## How we set the mean nearest-neighbour distance of LiS (P6_3/mmc) by changing the share of S replaced by Se

What we set out to find was the share of S replaced by Se that brought the mean nearest-neighbour distance of LiS (P6_3/mmc) to 2.4133 Å within 0.0100 Å, using r2SCAN calculations in GPAW. Only the settings 0, 25, 50, 75 and 100 % are admissible for the calculations.

To begin with we ran at 75 %, and the result was 2.5280 Å. That was too high, and from one run we could not tell which way to move, so we ran a second one at 100 %. It gave 2.5889 Å.

We drew a straight line through the last two points, which hit the target near 28 %. We ran at 25 %, the closest setting we had, and got 2.4189 Å. That fell inside the tolerance, and we were done after three runs.

The runs we described are gathered here in the order in which we carried them out.

| share replaced (%) | mean nearest-neighbour distance (Å) |
|---|---|
| 75 | 2.5280 |
| 100 | 2.5889 |
| 25 | 2.4189 |